# Matching a desired maximum zone-centre phonon frequency without LO shift within crystals that contain strontium

Among 12 crystals that contain strontium, we seek one with a maximum zone-centre phonon frequency without LO shift of 785.8 cm⁻¹ to within 20.0 cm⁻¹, calculating the maximum zone-centre phonon frequency without LO shift with PBEsol in the unnamed plane-wave code for one candidate at a time.

For each candidate, the bulk modulus is already available from earlier calculations and is reported below.

| candidate | structure | bulk modulus (GPa) |
|---|---|---|
| SrNiAgAs2 | I-4m2 | 80.70 |
| Ba2SrTi3O9 | P-3m1 | 182.03 |
| SrHfP2 | R-3m | 83.51 |
| BaSrZrTiO6 | Pmmm | 172.24 |
| Sr2VReO6 | Fm-3m | 196.37 |
| SrZn2O3 | Immm | 130.51 |
| SrSi2 | P6/mmm | 56.37 |
| SrCuAuGe2 | I-4m2 | 82.00 |
| SrPbO2 | P-3m1 | 93.07 |
| SrZnGaPt | R3m | 66.93 |
| SrY2CoO5 | Immm | 145.90 |
| SrTi2PbO6 | Pmm2 | 122.35 |

The choice of candidates is guided by the observation, from earlier results for crystals that contain strontium, that a higher bulk modulus tends to coincide with a higher maximum zone-centre phonon frequency without LO shift.

For the first candidate, SrZn2O3, the calculated maximum zone-centre phonon frequency without LO shift is 579.7 cm⁻¹. Since the result lies below the target, the next candidate should have a higher bulk modulus. The choice is BaSrZrTiO6 (172.24 GPa), giving 782.5 cm⁻¹. The result agrees with 785.8 cm⁻¹ within the tolerance, so this crystal is the one sought.